**Al2Ni9Pd (P4/mmm) and its density: a scan of biaxial strain in the (001) plane**

At which biaxial strain in the (001) plane does the density of Al2Ni9Pd (P4/mmm) come to 7.953 g/cm³, within 0.008 g/cm³? Calculations with EAM, run in LAMMPS 22 Jul 2025, are used to find out. Runs can be carried out at -3, -2, -1 and 0 %, and nowhere in between.

The first run, at 0 %, gives 7.894 g/cm³. At this stage the result is too low. It is known that stretching a crystal usually lowers its density, so the search moved to -1 %, which gave 7.948 g/cm³. The result is within the tolerance, and no further runs are needed.